Target: surface energy equal to 1.091 J/m² within 0.030 J/m², among 9 films that contain gallium. Method r2SCAN+D3(BJ), code unnamed, one candidate per run. The mean nearest-neighbour distance of each candidate is known from earlier calculations:

```
candidate         crystal structure    film  mean nearest-neighbour distance (Å)
AlGa2P3(100)                   Imm2  11.7 Å                                 2.33
YGaIn2N4(010)                    Cm   3.6 Å                                 1.95
AlGaInAs3(010)                 Imm2   6.2 Å                                 2.48
InGaZnO4(11-20)                 R3m   8.2 Å                                 1.94
Al3GaO6(11-20)                  R-3   9.8 Å                                 1.80
Al2GaAsP2(010)                 Imm2   7.8 Å                                 2.35
Ga2O3(100)                     Pbcn  11.0 Å                                 1.90
ScGaCu2O4(11-20)              P-3m1   6.2 Å                                 1.85
GaInS3(11-20)                   R3c   6.4 Å                                 2.32
```

The choice is guided by earlier results for films that contain gallium, where a larger mean nearest-neighbour distance mostly came with a lower surface energy.

The calculated surface energy of AlGaInAs3(010), the first candidate, is 0.882 J/m². Too low, so next a crystal with a smaller mean nearest-neighbour distance: Al2GaAsP2(010) (2.35 Å), which gives 1.075 J/m². That is close enough to 1.091 J/m² to be within the tolerance, so this crystal is the one sought.